At which strain along [0001] under uniaxial stress does the density of SiGe (P3m1) reach 3.95 g/cm³, within 0.01 g/cm³? We answer this with PET-OMAD-S calculations in UPET 0.3.1. Only the settings -2, -1, 0, +1 and +2 % are available for runs.

At 0 %, the calculation gives 3.93 g/cm³. The value so far is too low. Since stretching a crystal usually lowers its density, the next setting is -2 %, which gives 3.98 g/cm³.

A straight line through the last two runs reaches the target at about -0.8 %. The nearest available setting is -1 %, which gives 3.95 g/cm³. This is within tolerance: -1 % gives 3.95 g/cm³ against a target of 3.95 g/cm³, after three runs.

Below is the full list of runs described above, in chronological order.

| strain (%) | density (g/cm³) |
|---|---|
| 0 | 3.93 |
| -2 | 3.98 |
| -1 | 3.95 |